# Search among crystals of 5 elements for a given band gap

Among 11 crystals of 5 elements, one with a band gap of 1.1 eV (within 0.1 eV) is sought. Candidates are calculated one after the other with PBE in Quantum ESPRESSO 7.5. The following table lists the mean atomic mass of the candidates, which is known beforehand.

| candidate | structure | mean atomic mass (u) |
|---|---|---|
| ZrTi2TaVN5 | Imm2 | 48.89 |
| Zr4Hf4SiCN6 | P2/m | 75.19 |
| Ta2SiGe2PbC2 | P2 | 95.81 |
| Sc2Al2GaInN6 | C2 | 34.37 |
| Ba2SrHf4PbO12 | I4/mmm | 73.77 |
| Sc4Al2GaInO12 | R3 | 30.52 |
| NaZrTiBiO6 | Cm | 46.71 |
| Ba2ZrHfS3O3 | Cmmm | 68.86 |
| K2In2IBr2Cl | P4mm | 78.75 |
| SrLaTaZnO6 | F-43m | 56.89 |
| LiAlSiGeO6 | C2 | 23.06 |

For crystals of 5 elements, earlier results show that a higher mean atomic mass mostly goes with a smaller band gap. This was used to guide the choice.

For LiAlSiGeO6, taken as the first candidate, 4.1 eV is obtained.

The value is too high. A candidate with a higher mean atomic mass, Ba2ZrHfS3O3 at 68.86 u, was calculated next and yields 1.1 eV.

With the target of 1.1 eV matched within tolerance, the search ends at this crystal after two runs.